Target: a band gap of 3.76 eV, tolerance 0.05 eV, among 10 crystals that contain arsenic. The calculations use PBE in VASP 6.6.1 and treat one candidate at a time. Earlier calculations give the formation energy of each candidate:

```
candidate	formation energy (eV/atom)
In7As3P4 (R3m)	-0.229
CsAsH2O4 (P2_1/m)	-1.369
In6AsP5 (P3m1)	-0.223
CuSnAs2 (I-42d)	-0.007
Tl6SbAsO6 (Cm)	-0.848
ScGaInAs3 (P3m1)	-0.444
AgBiAsI (P3m1)	-0.139
CuAgAs2S2 (Pmn2_1)	-0.120
Al3Ga3As5N (Pmm2)	-0.290
MgPtAs2 (R3m)	-0.111
```

Earlier results on crystals that contain arsenic guide the selection. Where the formation energy is higher, the band gap is mostly smaller.

1. For Tl6SbAsO6, the first candidate, the calculation gives 1.29 eV.
2. The result falls short of the target. We move to a lower formation energy and pick CsAsH2O4 (-1.369 eV/atom), which gives 3.79 eV.

This is the crystal sought. The search takes two runs in all.